## Finding the biaxial strain in the (001) plane that gives ZrHf2VO8 (Cmmm) a wanted band gap

Our aim is to tune the biaxial strain in the (001) plane until the band gap of ZrHf2VO8 (Cmmm) equals 0.573 eV within 0.008 eV, with every step computed using r2SCAN in VASP. For this question we are restricted to runs at -3.6, -2.4, -1.2 and 0 %.

We begin at 0 %, where the calculation yields 0.481 eV. The first run already used a setting at one end of the available range, and its value came out too low. Only settings on one side of it are therefore left to try, so the search moves on to −1.2 %, which gives 0.511 eV. The linear estimate based on the two most recent runs is about −3.7 %. Since −3.6 % is the nearest setting available, we calculate there and find 0.587 eV. The results at −3.6 % and −1.2 % fall on either side of the target. A run at −2.4 %, in between, yields 0.546 eV. The search ends without a suitable setting. The results for the neighbouring settings −3.6 % and −2.4 % lie on either side of the target of 0.573 eV, but neither falls within the tolerance. The closer of the two is −3.6 %, with 0.587 eV, and a straight line between the two results would reach the target at about −3.2 %.

All of the calculations mentioned above appear in the table below, listed in the order in which they were run.

\begin{tabular}{lr}
\hline
strain (\%) & band gap (eV) \\
\hline
0 & 0.481 \\
-1.2 & 0.511 \\
-3.6 & 0.587 \\
-2.4 & 0.546 \\
\hline
\end{tabular}